The question is which share of Pb replaced by Ca brings the mean nearest-neighbour distance of PbI2 (CdI2 type) to 3.1626 Å, within 0.0050 Å. Calculations with r2SCAN+rVV10 in the unnamed plane-wave code answer it. Runs are possible only at 0, 25, 50, 75 and 100 %.

Starting at 100 % yields 3.1294 Å.

The first setting lay at the edge of the range. The resulting value was too low. The search could only continue in one direction. It continued with 50 %. The value there is 3.1526 Å.

The linear estimate from the last two runs is about 28 %. The closest setting on offer is 25 %. The result is 3.1782 Å.

The results for 25 % and 50 % straddle 3.1626 Å. These settings are neighbours. Neither result is close enough. 50 % gives the nearest value, 3.1526 Å. A straight line between the two results meets the target near 40 %.